Let us find the strain along [001] under uniaxial stress at which GaInTeSe (P2/m) reaches a uniaxial stress of -0.66 GPa, to within 0.07 GPa. We try settings one at a time, calculating each with VASP at the r2SCAN level. For this exercise, a calculation can be done at -1.6, -0.8, +0.8 and +1.6 %, but not in between or beyond these values.

As a starting point we take +0.8 %, which gives 0.37 GPa. The current value is too high, and more stretching needs more tensile stress. Both together point to -1.6 % as the next setting. Running it gives -0.66 GPa. That is within the tolerance of the target, so no further runs are needed.